Using VASP with LDA, we search for the pressure that gives Al6Cu2Ru (I4/mmm) a lattice parameter a of 3.9895 Å, accepting any result within 0.0030 Å of this value. Runs are available at 0, 1.5, 3 and 4.5 GPa and at no other setting.

We begin at 1.5 GPa, where the calculation yields 4.0135 Å. As the current result is too high and pressure usually shortens the lattice parameters, the search continues on the side this indicates, with 4.5 GPa. That run gives 3.9807 Å. A straight line through the last two runs reaches the target at about 3.7 GPa. The nearest available setting is 3 GPa, and there the calculation gives 3.9967 Å. The target of 3.9895 Å is bracketed by the results for 3 GPa and 4.5 GPa, two neighbouring settings, but both remain outside the tolerance. Of the two, 3 GPa comes closest with 3.9967 Å. Linear interpolation suggests that the target would be met at about 3.7 GPa.